Biaxial strain in the (001) plane needed for a chosen mean nearest-neighbour distance in Cd4SeS3 (C2/m)

At which biaxial strain in the (001) plane does the mean nearest-neighbour distance of Cd4SeS3 (C2/m) reach 2.6852 Å, within 0.0008 Å? We answer this with PET-OMAD-S calculations in UPET. Calculations exist for -1.5, -1, -0.5 and 0 % and for no other settings.

At 0 %, the first run gives 2.6927 Å. The current value is too high, and stretching a crystal usually moves its atoms apart. We therefore try -1 % and get 2.6850 Å. This lies within the tolerance of the target. The search took two runs. Exactly 2.6852 Å would need about -0.974 %, by interpolation between runs.